**Finding the biaxial strain in the (001) plane at which C (diamond) reaches a target in-plane stress**

Here the biaxial strain in the (001) plane is varied until the in-plane stress of C (diamond) comes to −20.351 GPa, allowing 3.000 GPa either way. Each run is an LDA calculation in SIESTA 5.4.2. Only the following settings can be run: -2, -1, +1 and +2 %.

The first run, at −1 %, gives −12.113 GPa.

So far the result is too high, and because more stretching needs more tensile stress, the search moves to −2 %. That run gives −25.211 GPa. Between the neighbouring settings −2 % and −1 % the result passes through −20.351 GPa, but neither run lands within tolerance, so no setting qualifies. The nearest is −2 %, giving −25.211 GPa. A linear estimate between the two places the target near −1.6 %.